At which pressure does the minimum direct gap of PbAsO3 (Fm-3m) reach 1.12 eV, within 0.01 eV? We answer this with WC calculations in SIESTA 5.4.2. Structural relaxation was done separately, with PBEsol. Runs can be performed at 0, 2, 4 and 8 GPa, but not at any intermediate setting.

We start at 0 GPa, which gives 1.03 eV.

A value that is too low at an end setting leaves only one direction open. Moving that way, we try 4 GPa next and find 1.08 eV.

Drawing a straight line through the latest two points puts the target near 7.2 GPa. At 8 GPa, the closest setting, the result is 1.12 eV.

This is within the tolerance, so the search ends here after three runs.